Which of 8 crystals that contain aluminium has an effective electron mass of 0.362 mₑ, within 0.010 mₑ? The effective electron mass is calculated with SCAN in VASP, one candidate at a time. Structural relaxation was done first, with LDA, and the calculations here were run on the resulting structures.

For each candidate, the minimum direct gap is already available from earlier work. The table lists them.

| candidate | minimum direct gap (eV) |
|---|---|
| La2AlGaO6 (C2/m) | 4.6 |
| Al3BP4 (R3m) | 1.5 |
| La2AlGaSe6 (C2/m) | 0.6 |
| Al3BAs4 (R3m) | 0.7 |
| La2AlGaS6 (C2/m) | 1.1 |
| Al3InN4 (Pm-3m) | 4.2 |
| AlGaSbAs (P3m1) | 0.7 |
| Y2AlGa2InN6 (P1) | 2.8 |

In previous results for crystals that contain aluminium, the effective electron mass is mostly larger when the minimum direct gap is larger. That trend guides which candidate to try.

We start with La2AlGaSe6. Its effective electron mass comes out as 0.336 mₑ. The result is too low. We move to a crystal with a larger minimum direct gap, AlGaSbAs (0.7 eV), which gives 0.177 mₑ. The calculation for AlGaSbAs moved away from the target. The minimum direct gap does not decide everything, and the search continues from here. Since the value lies below the target, we take Y2AlGa2InN6, whose minimum direct gap is larger at 2.8 eV. Its result is 0.382 mₑ. Above the target. Next is Al3BP4, with a minimum direct gap of 1.5 eV, which is smaller. The calculation gives 0.365 mₑ. That matches the target 0.362 mₑ within the tolerance, and the search ends after four runs.